The question is which of these 14 zirconium vacancies has a defect formation energy of 15.390 eV, within 0.600 eV. The defect formation energy is calculated with MACE-MPA-0 in MACE 0.3.16, one candidate at a time.

The table lists the outward shift of the neighbours for each candidate, as obtained in earlier calculations.

| candidate | crystal structure | defect | mean outward shift of neighbours (Å) |
|---|---|---|---|
| Li2ZrN2 | P-3m1 | Zr vacancy, cell of 44 atoms | 0.2 |
| ZrTi2N3 | I4/mmm | Zr vacancy, cell of 29 atoms | 0.1 |
| ZrHfC2 | R-3m | Zr vacancy, cell of 27 atoms | 0.1 |
| ZrZn3Ni2 | P6/mmm | Zr vacancy, cell of 35 atoms | 0.0 |
| ZrTa2C3 | Immm | Zr vacancy, cell of 29 atoms | 0.0 |
| ZrHfO4 | Cmmm | Zr vacancy, cell of 23 atoms | 0.2 |
| Zr2CS | P6_3/mmc | Zr vacancy, cell of 31 atoms | 0.1 |
| Zr5Sn2C3 | R-3m | Zr vacancy (site 3 of 3), cell of 29 atoms | 0.2 |
| Zr6CN5 | P-3m1 | Zr vacancy (site 3 of 3), cell of 35 atoms | 0.1 |
| Zr7HfN8 | C2/m | Zr vacancy (site 4 of 4), cell of 31 atoms | 0.1 |
| Ce2ZrS6 | P-3m1 | Zr vacancy, cell of 35 atoms | 0.2 |
| Zr4O | Pm-3m | Zr vacancy (14-fold site), cell of 39 atoms | 0.0 |
| Zr3HfO8 | I-42m | Zr vacancy (site 1 of 2), cell of 23 atoms | 0.3 |
| Zr3O | R-3c | Zr vacancy, cell of 31 atoms | 0.0 |

Among zirconium vacancies, a larger outward shift of the neighbours has mostly gone with a higher defect formation energy in earlier results, so the next candidate is chosen accordingly.

Starting with the Zr vacancy in Zr4O, the calculated defect formation energy is 0.787 eV.

Too low. The next candidate is the Zr vacancy in Li2ZrN2, whose outward shift of the neighbours is larger at 0.2 Å, and it gives 9.766 eV.

From the last two results, the linear estimate is an outward shift of the neighbours of about 0.3 Å. Among those left, the Zr vacancy in Zr3HfO8 is nearest with 0.3 Å. It gives 15.195 eV.

That result is within the tolerance of the target, so this is the crystal the search was after.